Among 14 films that contain cadmium, one with an electron affinity of 3.937 eV, within 0.050 eV, was sought. Each candidate was calculated in turn with r2SCAN in the unnamed plane-wave code. These calculations used structures relaxed previously with PBEsol. Values of the band gap from earlier calculations are given below for all candidates.

| candidate | crystal structure | film | band gap (eV) |
|---|---|---|---|
| Zn4CdS5(11-20) | R3m | 3.8 Å | 3.030 |
| MgCdSeS(11-20) | P3m1 | 8.3 Å | 2.863 |
| Cd2H2BrClO2(11-20) | P3m1 | 5.5 Å | 3.226 |
| MgZn2CdS4(11-20) | P3m1 | 7.8 Å | 2.976 |
| CdTiO3(10-11) | R-3 | 13.0 Å | 3.297 |
| Zn2Cd2TeS3(11-20) | P3m1 | 10.1 Å | 1.630 |
| ZnBe2CdTe3Se(010) | Cm | 4.1 Å | 3.100 |
| Zn2CdHgS4(11-20) | P3m1 | 9.8 Å | 1.980 |
| CdTe(10-10) | P3_121 | 5.2 Å | 1.608 |
| TiCdCu2S4(100) | I-42m | 10.9 Å | 0.881 |
| SrCaCd4Sb4(010) | C2/m | 7.0 Å | 0.731 |
| Zn3CdO4(11-20) | P3m1 | 4.9 Å | 1.675 |
| ZnCd3HgTe5(010) | Cm | 9.1 Å | 1.707 |
| Cd4As2S(11-20) | P3m1 | 8.9 Å | 1.143 |

The choice was guided by earlier results for films that contain cadmium, in which a larger band gap mostly went with a smaller electron affinity. Cd4As2S(11-20) came first and gave an electron affinity of 4.133 eV. Since the value exceeded the target, Zn2Cd2TeS3(11-20), with its larger band gap of 1.630 eV, was taken next, giving 3.722 eV. A straight line through the last two results put the target at a band gap of about 1.375 eV. Of the candidates left, CdTe(10-10) came nearest, at 1.608 eV, and gave 3.943 eV. That result was within the tolerance, and the search among the crystals ended with this one.